**Transverse strain of Pt2Si (I4/mmm) as a function of strain along [110] under uniaxial stress**

The transverse strain of Pt2Si (I4/mmm) depends on the strain along [110] under uniaxial stress. The setting at which it reaches -0.616 %, within 0.060 %, is located here by calculations with r2SCAN in the unnamed plane-wave code. Only the settings -2, -1, +1 and +2 % are accessible to calculation.

The initial run is made at -2 %. It gives 0.564 %.

At this stage the result is too high. It is known that a crystal that is stretched in one direction usually shrinks across it, and the search therefore moves to -1 %, where the value is 0.280 %.

Drawing a straight line through the two most recent results, one expects the target at roughly +2.2 %. At +2 %, the nearest setting to this, the value is -0.587 %.

The result is thus close enough to the target, and the search is complete after three runs.